For MgCdO2 (P4/mmm), the question is which thickness of a film with (110) faces brings the surface energy to 0.558 J/m², within 0.004 J/m². This is answered by calculations with PET-OMAD-S in UPET. Runs are limited to 4.6, 6.9, 9.2 and 11.5 Å, and no intermediate settings are available.

The initial calculation at 4.6 Å yields 0.647 J/m².

At the extreme setting used first, the value was too high. Settings on one side are therefore the only ones left, and 6.9 Å was tried next. It gave 0.595 J/m².

The change was in the right direction but too small, so we move further to 11.5 Å and obtain 0.560 J/m².

This agrees with the target of 0.558 J/m² within the tolerance, and the search ends after three runs.

All runs mentioned in this section appear in the table that follows, arranged in the order of their execution.

```
thickness (Å)  surface energy (J/m²)
4.6                            0.647
6.9                            0.595
11.5                           0.560
```